### Search for the pressure that gives Ni3Sn4 (C2/m) the wanted mean nearest-neighbour distance

At which pressure does the mean nearest-neighbour distance of Ni3Sn4 (C2/m) reach 2.53 Å, within 0.01 Å? This was determined with r2SCAN calculations in the unnamed code. At 0, 5, 10, 15 and 20 GPa, and at no other setting, runs could be performed.

A value of 2.58 Å is obtained in the first run, at 0 GPa. So far the result is too high, and pressure usually brings the atoms closer together. The search therefore moves to 5 GPa, where the value is 2.55 Å.

Next, 10 GPa is chosen as the available setting nearest to 8.3 GPa, where a straight line through the last two results meets the target. It gives 2.53 Å. The result meets the target of 2.53 Å within the tolerance, which ends the search.